**Locating the pressure at which CsCaBr3 (cubic perovskite) reaches a set volume per atom**

We want the pressure at which CsCaBr3 (cubic perovskite) has a volume per atom of 34.1 Å³, to within 0.3 Å³. The runs use CHGNet 0.3.0 in the chgnet package. The available settings are 0, 1.5, 3 and 6 GPa. There are no runs at any other setting.

Starting point: 1.5 GPa, which gives 36.1 Å³.
We know that pressure lowers the volume per atom. With the current value too high, that points to 6 GPa, and the run there gives 31.9 Å³.
Draw a straight line through the last two points: it hits the target near 3.6 GPa. We take 3 GPa, the closest setting, and get 34.3 Å³.
That is close enough to 34.1 Å³, within the tolerance, so the search ends after three runs.